The question here is at which pressure the mean nearest-neighbour distance of TaRuPb2O6 (P4/mmm) reaches 2.0883 Å, within 0.0020 Å. It is answered with r2SCAN calculations in VASP. For this question the available runs cover 0, 5, 10 and 15 GPa only.

At 0 GPa, the starting point, the calculation yields 2.1276 Å.

Given that pressure usually brings the atoms closer together, a result that is too high calls for a move toward 10 GPa. The run there gives 2.1003 Å.

By a linear estimate from the last two runs, the target should lie near 14.4 GPa. Using the closest available setting, 15 GPa, gives 2.0884 Å.

This meets the target of 2.0883 Å within the tolerance, and the search is complete.